### Adjustment of biaxial strain in the (001) plane to set the band gap of Se2S (C2)

Calculations with HSE06@PBE in GPAW 26.7.0 were used to find the biaxial strain in the (001) plane giving Se2S (C2) a band gap of 1.349 eV, within 0.020 eV. These calculations used structures relaxed previously with PBE+D3(BJ). Only the settings -3, -2, -1 and 0 % were available for the runs.

The first run, at 0 %, gave 1.603 eV. After the first run at an extreme setting gave a value that was too high, the search was limited to settings on one side. The result for -1 % was 1.509 eV. A straight line through the last two runs reached the target at about -2.7 %. The nearest setting available, -3 %, gave 1.290 eV. The last two runs, joined by a straight line, met the target near -2.5 %. The next run used -2 %, as near as was available, and gave 1.399 eV. No setting met the tolerance. The target of 1.349 eV lay between the results for the neighbouring settings -3 % and -2 %, but neither was close enough. The closer of the two was -2 %, with 1.399 eV. A straight line between the two results reached the target at about -2.5 %.